### Which biaxial strain in the (0001) plane gives Hf2Ta3C5 (R-3m) the wanted volume per atom

Target: a volume per atom of 11.86 Å³, within 0.03 Å³, for Hf2Ta3C5 (R-3m). Setting varied: biaxial strain in the (0001) plane. Method: SevenNet-l3i5 in SevenNet 0.13.0. Only the settings -2, -1, 0, +1 and +2 % can be computed.

The first run, at 0 %, gives 11.73 Å³. So far the result is too low. Because stretching a crystal usually gives it more volume, the search moves to +2 %. The result there is 12.01 Å³. The linear estimate from the last two runs is about +0.9 %. The closest setting available is +1 %, which gives 11.87 Å³. The result lies close enough to 11.86 Å³, within the tolerance, and the search is complete.